# Finding the strain along [001] under uniaxial stress at which Al3Ga2In2P7 (I-4m2) reaches a target band gap

We sought the strain along [001] under uniaxial stress at which the band gap of Al3Ga2In2P7 (I-4m2) reaches 1.264 eV, within 0.010 eV, using LDA calculations in CP2K 2026.2. The crystal structures used in these calculations had previously been relaxed at the PBEsol level. Runs can be carried out only at -3, -2, -1 and 0 %, with no intermediate settings.

The search starts at 0 % with a result of 1.475 eV. With the first run placed at one end of the range of settings and its result too high, all remaining candidates lie on a single side. Among them, -2 % comes next, and it gives 1.357 eV. According to a linear estimate from the last two runs, the target is reached at about -3.6 %. At -3 %, the closest available setting, we find 1.260 eV. The value is within the tolerance, which ends the search.

The following table gathers the complete set of runs from the preceding discussion, ordered as they were made.

```
strain (%)  band gap (eV)
0                   1.475
-2                  1.357
-3                  1.260
```